The goal is an electronic permittivity of 5.94, within 0.10. We test 13 crystals of space group I-4 one by one, using PBEsol in VASP. The table lists the band gap of each candidate, taken from earlier calculations.

| candidate | band gap (eV) |
|---|---|
| AlGaCdS4 | 2.4 |
| GaNO4 | 4.2 |
| ZnAlCdAgS4 | 1.5 |
| Zr2GeSnO8 | 3.5 |
| ZrHfTiSiO8 | 3.1 |
| Zn2InPN4 | 1.4 |
| GeSnS4 | 2.0 |
| MgSO4 | 5.7 |
| Ba2SiGeN4 | 2.4 |
| Ga2CdSe4 | 1.4 |
| YScV2O8 | 2.4 |
| LiAlGeO4 | 4.0 |
| SnSiO4 | 3.3 |

For crystals of space group I-4, band gap and electronic permittivity mostly move in opposite directions in earlier results. A larger band gap therefore suggests a lower electronic permittivity.

The search begins with ZrHfTiSiO8, which gives 5.27. Since this is too low, a crystal with a smaller band gap is taken next: AlGaCdS4, with a band gap of 2.4 eV, which gives 5.73. A linear estimate from the last two results points to a band gap near 2.1 eV. The closest remaining candidate is GeSnS4 (2.0 eV). Its result is 6.01. This crystal is the one sought, and the search stops.